This search asks which of 11 films with (001) faces has an electron affinity of 3.48 eV to within 0.10 eV. Candidates are calculated one by one with WC, using SIESTA. The crystal structures were relaxed beforehand with PBEsol.

The band gap of each candidate is known from previous calculations and is given in the table.

| candidate | crystal structure | film | band gap (eV) |
|---|---|---|---|
| SiGeN2O(001) | P2_1 | 9.6 Å | 2.7 |
| BaLa2HfO6(001) | P2_1/c | 17.4 Å | 3.4 |
| Al2Ga2GeO8(001) | C2/m | 22.9 Å | 1.4 |
| CaTe(001) | rock salt | 15.7 Å | 1.8 |
| SrWO4(001) | I4_1/a | 5.9 Å | 4.5 |
| Zr2N2O(001) | Pnma | 16.8 Å | 0.8 |
| LaScO3(001) | Pnma | 11.3 Å | 3.6 |
| TiO2(001) | Pnma | 4.5 Å | 2.2 |
| Zr3S2O4(001) | – | 8 Å, S at the surface | 1.4 |
| TiCu4S4(001) | I-42m | 20.9 Å | 1.0 |
| LiNbO3(001) | C2/c | 4.9 Å | 2.9 |

Among films with (001) faces, a larger band gap has in earlier results mostly gone with a smaller electron affinity, and we use this to pick the next candidate.

1. The first candidate is Zr3S2O4(001), and its electron affinity comes out as 5.19 eV.
2. Since the value is too high, we move to LiNbO3(001), which has a larger band gap (2.9 eV). The result is 3.34 eV.
3. A linear estimate from the last two results places the target near a band gap of 2.8 eV. The closest remaining candidate is SiGeN2O(001), with 2.7 eV. It gives 3.69 eV.

We did not find the crystal we were looking for. The results and the guiding rule narrow the band gap down to the range from 2.7 eV to 2.9 eV, yet no untried candidate on our list sits inside it. Of everything computed, LiNbO3(001)'s value of 3.34 eV came closest.